**Finding the pressure that gives SiO2 (rutile) a chosen band gap**

The question is which pressure brings the band gap of SiO2 (rutile) to 5.01 eV, within 0.02 eV. Calculations with PBE in the unnamed code answer it. The set of possible settings is limited to -2, -1, 0, 0.9, 2.1, 4.5, 9, 15, 22.5 and 30 GPa.

The first run, at 22.5 GPa, gives 6.17 eV. Too high. A probe at 4.5 GPa is needed to find the direction. It yields 5.29 eV.

A straight line through the last two results points to roughly -1.23 GPa. The next run uses -1 GPa, the nearest setting. It yields 5.00 eV. The result lies within the tolerance. No further runs are needed.